### Finding a crystal with a chosen surface energy among films that contain magnesium

We have 12 films that contain magnesium and want the one whose surface energy is 0.659 J/m², give or take 0.080 J/m². Each candidate is calculated separately with PBEsol in Quantum ESPRESSO. Previous calculations have already provided the mean nearest-neighbour distance of all candidates, as shown here:

```
candidate        crystal structure    film  mean nearest-neighbour distance (Å)
Mg2Si(110)            antifluorite   8.9 Å                                2.694
Mg3Zn2O5(100)                 C2/m  12.9 Å                                2.010
Mg2SeS(11-20)                 R-3m   7.5 Å                                2.483
MgCd2AsP(11-20)               P3m1   6.3 Å                                2.613
MgSiO3(100)                   C2/m  20.7 Å                                1.775
MgAlB4(100)                   Immm   6.1 Å                                1.898
Mg4InSb(11-20)                R-3m   7.1 Å                                2.884
Mg3BN3(110)                 P4/mmm   8.7 Å                                1.749
MgZn2Te2Se(010)               Imm2   4.3 Å                                2.510
LiMgN(001)                    Pnma   5.0 Å                                1.967
MgSnCS(11-20)                  R3m   3.8 Å                                2.135
MgZn2P2(11-20)               P-3m1   3.9 Å                                2.391
```

For films that contain magnesium, previous results suggest that the mean nearest-neighbour distance and the surface energy tend to move in opposite directions. So a candidate with a larger mean nearest-neighbour distance is likely to have a lower surface energy. The first candidate is Mg3BN3(110), and its surface energy comes out at 0.800 J/m². To bring the value down, the next candidate needs a larger mean nearest-neighbour distance. That is MgSiO3(100), with 1.775 Å, which gives 1.125 J/m². So MgSiO3(100) didn't follow the trend. Its result is further off, and the mean nearest-neighbour distance is evidently not all that counts. To bring the value down, the next candidate needs a larger mean nearest-neighbour distance. That is Mg3Zn2O5(100), with 2.010 Å, which gives 2.662 J/m². Contrary to the rule of thumb, Mg3Zn2O5(100) ends up further from the target, so other things besides the mean nearest-neighbour distance matter. To bring the value down, the next candidate needs a larger mean nearest-neighbour distance. That is Mg4InSb(11-20), with 2.884 Å, which gives 0.633 J/m². So this crystal is the one, found after four runs.